Tuning the band gap of Al2AsP (R3m) through the biaxial strain in the (0001) plane

At which biaxial strain in the (0001) plane does the band gap of Al2AsP (R3m) come to 1.210 eV, within 0.008 eV? Calculations with PBEsol in VASP answer this. Results are available for -1, -0.5, 0, +0.5 and +1 %, and nowhere in between.

The first run, at 0 %, gives 1.250 eV. Too high so far. A single point cannot tell which way the value moves, so another run is made at −0.5 %, giving 1.205 eV. With the target of 1.210 eV met within the tolerance, the search ends.